Screening crystals of space group P3m1 that contain antimony by lattice thermal conductivity at 300 K

Among 10 crystals of space group P3m1 that contain antimony, the one with a lattice thermal conductivity at 300 K of 13.12 W/(m K), within 0.60 W/(m K), is sought. The lattice thermal conductivity at 300 K is calculated for one candidate at a time, with PET-OMat-S in UPET. The table below gives the known mean atomic mass of every candidate.

| candidate | mean atomic mass (u) |
|---|---|
| Al3GaSb4 | 80 |
| Ga6SbP5 | 58 |
| Ga3InSb2As2 | 90 |
| B3SbAs2 | 51 |
| Al2InSb3 | 89 |
| Al5InSb6 | 82 |
| Al4Sb3As | 69 |
| Al6SbP5 | 37 |
| In6SbP5 | 80 |
| Al3SbP2 | 44 |

Earlier results for crystals of space group P3m1 that contain antimony show that those with a higher mean atomic mass mostly have a lower lattice thermal conductivity at 300 K. This is used to guide the choice.

A first calculation is made for Al3GaSb4. It gives 22.11 W/(m K).

This is too high. So a crystal with a higher mean atomic mass is taken next: Al5InSb6, with 82 u. It gives 13.17 W/(m K).

The crystal sought has therefore been found.